Calculations with r2SCAN in GPAW are used to search 13 crystals with the cubic perovskite structure for one with an effective electron mass of 0.430 mₑ, within 0.020 mₑ. Only one candidate is calculated at a time.

The band gap of each candidate is known from earlier calculations and is listed in the table below.

```
candidate  band gap (eV)
CsGeCl3              0.9
KBaF3                5.3
CsPbCl3              2.4
BaZrO3               3.7
MnTlF3               2.5
NaMgF3               7.1
NaCaBr3              3.8
CsCaH3               3.7
CsPbF3               3.1
CaZrO3               3.9
PbZrO3               2.9
CsPbBr3              2.0
CsPbI3               1.7
```

For crystals with the cubic perovskite structure, earlier results indicate that the effective electron mass is mostly larger where the band gap is larger. This trend is used in choosing the next candidate.

The first candidate chosen is CsGeCl3. Its effective electron mass is calculated as 0.165 mₑ. The value lies below the target. A candidate with a larger band gap is therefore needed, and BaZrO3, with 3.7 eV, is calculated, giving 0.505 mₑ. A straight-line estimate gives a band gap of approximately 3.1 eV for the target. Of the candidates left, CsPbF3 lies nearest, at 3.1 eV, and a value of 0.428 mₑ is found. The search is concluded here, as this crystal gives the required value.